Our goal was a minimum direct gap of 2.43 eV, within 0.01 eV, for Si (diamond). The question was which biaxial strain in the (001) plane gave this, and we found out by calculation with PBEsol in Elk. We could only run calculations at -2.4, -1.6, -0.8 and 0 %, so we limited the search to these settings.

We began with a run at 0 %, which gave 2.52 eV. We had started at one end of the range, and the result there was already too high. Because no setting lay further out on that side, the search could only continue in the other direction. The next run used −0.8 % and returned 2.48 eV. Using a linear estimate from the last two runs, we expected the target at about −1.80 %. The run at −1.6 %, the nearest available setting, gave 2.43 eV. That was close enough, and the search ended here.